The question here is which of 13 crystals that contain potassium has a maximum zone-centre phonon frequency without LO shift of 539 cm⁻¹, within 30 cm⁻¹. We calculate the maximum zone-centre phonon frequency without LO shift one candidate at a time with PET-OMAD-S in UPET 0.3.1. The mean atomic mass is known for each crystal on the list:

| candidate | mean atomic mass (u) |
|---|---|
| K3I2Br (P4/mmm) | 75.2 |
| K5PS4Cl2 (Amm2) | 35.5 |
| K4Sb3Br3 (Cm) | 76.1 |
| KSnAs (P6_3mc) | 77.6 |
| K2Ca2SbAs (P4mm) | 59.2 |
| K5NaSe3 (P-62m) | 50.6 |
| KHgSb (P6_3mc) | 120.5 |
| K4TiSe4 (P-43m) | 57.8 |
| KLiSe (P4/nmm) | 41.7 |
| KNaAl2Te4 (I422) | 78.3 |
| K2TaPO6 (Fm-3m) | 38.6 |
| KTcO4 (I4_1/a) | 33.3 |
| K2HCl (R-3m) | 28.7 |

Among crystals that contain potassium, earlier results show that a higher mean atomic mass mostly comes with a lower maximum zone-centre phonon frequency without LO shift. This guides which candidate we try next.

We start with K5NaSe3, and its maximum zone-centre phonon frequency without LO shift comes out as 243 cm⁻¹. As the result falls short of the target, K2HCl, with a lower mean atomic mass of 28.7 u, is calculated next and gives 568 cm⁻¹. This is the crystal we were looking for, so the search ends here.